### Looking through crystals of two elements for a given maximum zone-centre phonon frequency without LO shift

The aim is to find, among 12 crystals of two elements, a crystal whose maximum zone-centre phonon frequency without LO shift is 250.4 cm⁻¹ within 30.0 cm⁻¹. We calculate one candidate after another, using PBE in VASP. From earlier calculations, the mean nearest-neighbour distance of each candidate is already known, and the table below lists these values.

```
candidate         mean nearest-neighbour distance (Å)
Ba2O3 (I4_1md)                                 2.1988
PtMo3 (Pm-3n)                                  2.5790
SrTe (rock salt)                               3.3627
CoF2 (rutile)                                  2.0217
SiO2 (P6_322)                                  1.6196
TiSi2 (fluorite)                               2.5737
ZnTe (P6_3mc)                                  2.6762
BaSb2 (Pa-3)                                   2.9757
NbAu (P4/mmm)                                  2.7904
ScF3 (Fm-3m)                                   2.3168
ScRu (CsCl type)                               2.7827
NbMo (P4/mmm)                                  2.6774
```

Within crystals of two elements, earlier results show the mean nearest-neighbour distances and maximum zone-centre phonon frequencies without LO shift mostly moving in opposite directions, with a larger mean nearest-neighbour distance usually meaning a lower maximum zone-centre phonon frequency without LO shift. This is what guides our choice.

1. The first candidate is BaSb2, and its maximum zone-centre phonon frequency without LO shift comes out as 199.0 cm⁻¹.
2. To bring the result up, we choose NbAu, whose mean nearest-neighbour distance is smaller at 2.7904 Å. The calculation gives 137.3 cm⁻¹.
3. NbAu takes us further from the target, which the rule of thumb does not predict. The mean nearest-neighbour distance alone does not decide the outcome, so the search goes on. To bring the result up, we choose ZnTe, whose mean nearest-neighbour distance is smaller at 2.6762 Å. The calculation gives 186.2 cm⁻¹.
4. Going by a linear estimate through the last two results, the target lies at a mean nearest-neighbour distance near 2.5263 Å. Among the remaining crystals, TiSi2 is closest with 2.5737 Å, and it gives 293.9 cm⁻¹.
5. Too high, so we move to a larger mean nearest-neighbour distance and try PtMo3 (2.5790 Å). Its result is 251.9 cm⁻¹.

Its value matches the target of 250.4 cm⁻¹ within the tolerance, so this is the crystal the search was meant to find.